Using PET-MAD-S 1.6+D3(BJ) in UPET, we seek the strain along [001] under uniaxial stress for which the volume per atom of SrSnO3 (cubic perovskite) comes to 13.204 Å³, allowing a tolerance of 0.020 Å³. Runs were possible at -2, -1, 0, +1 and +2 % and at no other settings, which limits the question to these points.

At -2 %, the initial run gives 13.125 Å³. The value so far was too low. Because stretching a crystal usually gives it more volume, the next run used 0 %, which gave 13.284 Å³. The straight line through the two latest points crosses the target at about -1.0 %, and the nearest available setting, -1 %, yields 13.204 Å³. The value is therefore acceptable, and the search concludes after three runs in total.